## Screening of crystals of space group C2/m that contain oxygen for a target band gap

Which of 10 crystals of space group C2/m that contain oxygen has a band gap of 2.000 eV, within 0.100 eV, is examined here with LDA in VASP, the band gap being calculated for one candidate at a time. The crystal structures had previously been relaxed with r2SCAN.

The mean atomic mass is already known for each candidate and is listed in the following table.

```
candidate     mean atomic mass (u)
YNbO4                        40.97
In2Ge2O7                     44.26
Y2ScAg3O6                    53.53
Y4HfTi2SnO14                 44.21
GaInAg2O4                    58.03
GaInCu2O4                    46.95
TiSi3O8                      21.68
Ba2LaRuO6                    61.06
GaInAu2O4                    80.31
NbAlO4                       30.65
```

Earlier results indicate that, within crystals of space group C2/m that contain oxygen, the band gap mostly falls as the mean atomic mass rises: those with a higher mean atomic mass have a smaller band gap. The search was directed on this basis.

The first candidate is GaInCu2O4, for which a band gap of 0.572 eV is obtained. This result is too low, so a crystal with a lower mean atomic mass is taken next: NbAlO4, with a mean atomic mass of 30.65 u. It gives 3.530 eV. A straight-line estimate through the latest two results gives a mean atomic mass of about 39.08 u. Of the candidates not yet calculated, YNbO4 lies nearest, at 40.97 u, and yields 3.319 eV. The value is too high, and In2Ge2O7, having a higher mean atomic mass of 44.26 u, is therefore examined. It gives 1.964 eV. The target of 2.000 eV is reached by In2Ge2O7, which gives 1.964 eV.